Memo: which of the crystals that contain boron meets the wanted Fermi velocity

This memo covers a search through 8 crystals that contain boron for a Fermi velocity of 6.62 ×10⁵ m/s, with a tolerance of 0.30 ×10⁵ m/s. I run r2SCAN calculations in Quantum ESPRESSO on one candidate at a time. The geometries come from an earlier relaxation with PBEsol.

I start from the mean atomic mass, which is available for all candidates:

```
candidate,structure,mean atomic mass (u)
MoB2,P6/mmm,39.19
TaB2,P6/mmm,67.52
NiB,CsCl type,34.75
BN,WC type,12.41
BP,rock salt,20.89
BP,NiAs type,20.89
FePtB2,Amm2,68.14
FeNiB2,Amm2,34.04
```

Earlier results for crystals that contain boron show that those with a higher mean atomic mass mostly have a lower Fermi velocity. This relation guides the choice among the candidates.

First run: BP (NiAs type), giving 11.23 ×10⁵ m/s.

Above the target, so next comes MoB2, whose mean atomic mass is higher at 39.19 u. It gives 6.77 ×10⁵ m/s.

That matches the target of 6.62 ×10⁵ m/s, and the search ends after two runs.